# Finding the strain along [100] under uniaxial stress that sets the uniaxial stress of Mn9Fe2Pt (P4/mmm)

The task is to find the strain along [100] under uniaxial stress at which Mn9Fe2Pt (P4/mmm) has a uniaxial stress of −4.59 GPa, within 0.90 GPa. Each trial is an LDA calculation in GPAW. The calculations can be carried out only at the following settings: -3, -1.5, +1.5 and +3 %.

A first calculation at +3 % yields 8.58 GPa.

Our value is too high at this stage. Since more stretching needs more tensile stress, the next setting to try is +1.5 %, and it gives 4.61 GPa.

A linear estimate from the last two runs puts the target at roughly −2.0 %. The nearest setting we can use is −1.5 %, and there the result is −4.78 GPa.

We are within the tolerance, so the search is complete.